The target is a density of 3.863 g/cm³ for AlGa3AsP3 (Cm), within 0.005 g/cm³. The setting to vary is the biaxial strain in the (001) plane. Each run uses PBE in VASP. The search is limited to the settings 0, +0.8, +1.6 and +2.4 %.

At 0 %, the first run yields 3.897 g/cm³.

The value so far is too high. We know that stretching a crystal usually lowers its density. The next setting is therefore +0.8 %. It gives 3.863 g/cm³. That lies within the tolerance. The search took two runs.